This search asks at which pressure the minimum direct gap of Zr3HfO8 (C2/m) reaches 4.37 eV, within 0.01 eV. rSCAN calculations in Quantum ESPRESSO answer it. All structures use geometries that r2SCAN relaxed beforehand. Runs exist only at the following settings: 0, 4, 8 and 16 GPa.

At 0 GPa, the first calculation yields 4.17 eV. The search opens at the extreme setting, and the result falls short of the target. Settings on one side are all that is left, and the next run, at 8 GPa, yields 4.28 eV. A linear estimate from the last two runs puts the target near 14.5 GPa. We run at 16 GPa, the closest setting available, and obtain 4.37 eV. This value falls within the tolerance of the target, so the search ends here after three runs.